Search over biaxial strain in the (11-20) plane for a target strain normal to the plane in Ba3SrTa2O9 (P-3m1)

At which biaxial strain in the (11-20) plane does the strain normal to the plane of Ba3SrTa2O9 (P-3m1) reach 1.26 %, within 0.10 %? Calculations with PBEsol in the unnamed plane-wave code answer this question. For this search, the permitted settings are -1.6, -0.8, +0.8 and +1.6 % and no others.

The first run, at -0.8 %, gives 0.59 %. Because a crystal that is stretched in a plane usually gets thinner across it, a value that is too low calls for a move toward -1.6 %. The run there gives 1.21 %. That is close enough to 1.26 %, so the search stops after two runs.